Among 9 crystals of space group R32, one with a basal-plane phonon-limited resistivity at 300 K of 19.88 μΩ cm is sought, within 0.60 μΩ cm. The candidates are calculated one by one with r2SCAN in the unnamed code.

The table below lists the Drude plasma energy of each candidate. These values come from earlier calculations.

| candidate | Drude plasma energy (eV) |
|---|---|
| VW2N3 | 6.3 |
| TaAl5 | 4.0 |
| Al5W | 4.4 |
| Al5Mo | 4.2 |
| InPd5 | 4.8 |
| VMo2N3 | 6.0 |
| InAg5 | 7.2 |
| InAu5 | 7.6 |
| InCu5 | 8.0 |

For crystals of space group R32, earlier data link Drude plasma energy and basal-plane phonon-limited resistivity at 300 K in opposite directions. A higher Drude plasma energy mostly comes with a lower basal-plane phonon-limited resistivity at 300 K. The search follows this link.

For InCu5, the first candidate, the basal-plane phonon-limited resistivity at 300 K is 4.74 μΩ cm.

The last result is too low. A lower Drude plasma energy should help, so Al5Mo (4.2 eV) is calculated. It gives 19.84 μΩ cm.

This crystal reaches 19.88 μΩ cm within the tolerance. The search stops here.